I looked for the biaxial strain in the (010) plane that brings the mean nearest-neighbour distance of MgCd5S6 (Cm) to 2.4859 Å, within 0.0020 Å, using PBEsol in the unnamed code. We can only run at -3.6, -2.4, -1.2 and 0 %, which means the closest match among those is the best we can report.

Starting at -1.2 %, the result is 2.4796 Å. The current value is too low, and stretching a crystal usually moves its atoms apart. That makes 0 % the sensible next step. It gave 2.4902 Å. That's where the search stops, with no setting inside the tolerance. The target, 2.4859 Å, lies between what -1.2 % and 0 % give, and those two are neighbours. 0 % is the closer of the pair at 2.4902 Å, and linear interpolation puts the crossing near -0.5 %.